Among 15 crystals of three elements, we look for one with a volume per atom of 17.900 Å³, to within 0.900 Å³. Each candidate is calculated in turn with PET-MAD-S 1.6, using UPET. The table below lists the known mean atomic mass of each candidate.

```
candidate  structure  mean atomic mass (u)
La4Bi3Sb       Pm-3m                163.04
Mg2CdBi2       P-3m1                115.80
GeSeS             Cc                 61.22
NaGaTe2        I-42d                 86.98
LiLaSi3         I4mm                 46.02
Si5SnC6         P3m1                 27.60
Ga5In3C6          Pm                 54.65
NiPtSi2       Pmc2_1                 77.49
TaSiGe2         P3m1                 88.57
LuB2C2        P4/mbm                 44.12
Zr3CN2          Immm                 52.28
HfTiC            R3m                 79.46
Al4CuMo       I4/mmm                 44.57
Cd6Te5Se        Cmmm                115.95
In7As6P           R3                 91.73
```

Earlier results for crystals of three elements show that those with a higher mean atomic mass mostly have a larger volume per atom, and this guides the choice. The first candidate is NaGaTe2, and its volume per atom comes out as 33.780 Å³. Since the value is too high, we pick a candidate with a lower mean atomic mass. That is Si5SnC6, at 27.60 u, which yields 11.296 Å³. From a linear estimate based on the last two results, the target lies at a mean atomic mass of about 45.04 u. The nearest remaining candidate, Al4CuMo with 44.57 u, gives 17.479 Å³. With this crystal the target of 17.900 Å³ is met, and the search ends after three runs.